### Search for a given band gap among crystals of three elements

The aim is to identify, among 9 crystals of three elements, a crystal whose band gap is 0.810 eV within 0.200 eV. Calculations with HSE06@PBE in GPAW are performed on one candidate at a time. The atomic positions and cell shapes were taken from earlier relaxations carried out with PBEsol. Each candidate's mean atomic mass has been determined previously and is shown below.

| candidate | structure | mean atomic mass (u) |
|---|---|---|
| Al2SeS | Pmn2_1 | 41.25 |
| Li4Br3Cl | Pm-3m | 37.87 |
| Ca3AsCl3 | Pm-3m | 43.07 |
| Li8HfO6 | R-3 | 22.00 |
| CsLi3Br4 | Pm-3m | 59.17 |
| Cd2PI | R3m | 95.67 |
| CaPb3S4 | Pm-3m | 98.74 |
| Ca5Br8Cl2 | P4/n | 60.70 |
| Zr3SnO8 | R-3 | 43.36 |

Prior results for crystals of three elements suggest that the band gap is mostly smaller where the mean atomic mass is higher, and the search makes use of this relation.

The search begins with Li4Br3Cl, for which the calculation gives 6.602 eV. Because this value is above the target, the next calculation concerns CaPb3S4, whose mean atomic mass is higher, at 98.74 u. It returns 0.561 eV. A straight line through the last two results places the target at a mean atomic mass of about 96.23 u. Among the remaining candidates, Cd2PI comes nearest, with 95.67 u, and gives 0.832 eV. Accordingly, this is the crystal sought, and no further candidates need to be examined.